# Finding a crystal with a given minimum direct gap among crystals that contain beryllium

Among 10 crystals that contain beryllium, I searched for one whose minimum direct gap is 2.8 eV to within 0.1 eV. Each candidate was calculated separately with r2SCAN in the unnamed plane-wave code. The table below gives the mean nearest-neighbour distance of each candidate, taken from earlier calculations.

\begin{tabular}{lrr}
\hline
candidate & structure & mean nearest-neighbour distance (Å) \\
\hline
BeCd5Te4Se2 & P3m1 & 2.6644 \\
Be2GaCuS4 & I-42m & 2.1702 \\
BeAg2SnSe4 & I-4 & 2.3872 \\
Be3CdTe2S2 & R3m & 2.3175 \\
Be3CdSeS3 & R3m & 2.1800 \\
BeAg2SnS4 & I-4 & 2.2666 \\
Be4S3O & P-43m & 1.8833 \\
Be5CdTe6 & P31m & 2.4775 \\
Zn3Be2SeS4 & I-4m2 & 2.2470 \\
MgBe3O4 & I-42m & 1.6942 \\
\hline
\end{tabular}

I guide the choice by a trend seen in earlier results for crystals that contain beryllium: those with a larger mean nearest-neighbour distance mostly have a smaller minimum direct gap.

I started with Be3CdTe2S2 and obtained 1.8 eV. The result is below the target. Next came Be2GaCuS4, with a smaller mean nearest-neighbour distance of 2.1702 Å, which gave 2.8 eV. That matches the target of 2.8 eV within the tolerance, so this is the crystal I was after.